**Searching among crystals that contain fluorine for a target band gap**

We search 12 crystals that contain fluorine for one whose band gap equals 1.9 eV within 0.2 eV. Each candidate requires a calculation with PBE, carried out in PySCF 2.15.1. Structural relaxation was carried out beforehand, with PBEsol. The mean atomic mass is already known for each candidate and is listed below.

| candidate | structure | mean atomic mass (u) |
|---|---|---|
| Rb2NiF6 | Fm-3m | 38.18 |
| CaCdF4 | Cmmm | 38.08 |
| Ca3PF3 | Pm-3m | 29.74 |
| RbKCrF6 | F-43m | 32.28 |
| CsRbHfF6 | P3m1 | 56.76 |
| Rb2MnF6 | Fm-3m | 37.76 |
| Na2MnF6 | Fm-3m | 23.88 |
| CsF | rock salt | 75.95 |
| ZnF2 | rutile | 34.46 |
| ZnCdF4 | Cmmm | 42.30 |
| Rb2CrF6 | Fm-3m | 37.44 |
| K2NiF6 | Fm-3m | 27.88 |

Earlier results for crystals that contain fluorine show that those with a higher mean atomic mass mostly have a larger band gap. This guides the choice of the next candidate.

Starting with RbKCrF6, the band gap is found to be 0.0 eV. This is too low, so a crystal with a higher mean atomic mass is chosen next: ZnCdF4, with a mean atomic mass of 42.30 u. It gives 3.0 eV. A linear estimate from the last two results suggests a mean atomic mass of about 38.63 u. The closest remaining candidate is Rb2NiF6, at 38.18 u, which yields 1.9 eV. The target is met by Rb2NiF6, which gives 1.9 eV.